## A crystal of specified maximum atomic spin moment from crystals of space group Pmmm that contain palladium

The 13 crystals of space group Pmmm that contain palladium are searched for a maximum atomic spin moment of 1.9 μB, within 0.1 μB, by calculating one candidate at a time with PBEsol in GPAW. The mean nearest-neighbour distance of each candidate is known from earlier calculations:

\begin{tabular}{lr}
\hline
candidate & mean nearest-neighbour distance (Å) \\
\hline
FeCoPdPt & 2.639 \\
FeCoNiPd & 2.531 \\
Co2PdPt & 2.622 \\
FeNiPdPt & 2.626 \\
FePd2Pt & 2.670 \\
FePd3 & 2.671 \\
Fe2CoPd & 2.501 \\
Fe2Ni2PdPt3 & 2.630 \\
FeCoPdIr & 2.606 \\
Co3Pd & 2.429 \\
MnFe2Pd3 & 2.627 \\
Fe2PdPt & 2.655 \\
Ni2PdPt & 2.597 \\
\hline
\end{tabular}

In earlier results for crystals of space group Pmmm that contain palladium, the maximum atomic spin moment is mostly larger where the mean nearest-neighbour distance is larger. Candidates are chosen accordingly.

For Fe2Ni2PdPt3, the first candidate, the maximum atomic spin moment is 3.1 μB. This is too high, so a crystal with a smaller mean nearest-neighbour distance comes next: FeCoNiPd, with 2.531 Å. It gives 2.8 μB. Too high, hence a smaller mean nearest-neighbour distance. Co3Pd, at 2.429 Å, gives 1.8 μB. The result is within the tolerance, and this crystal is the one sought.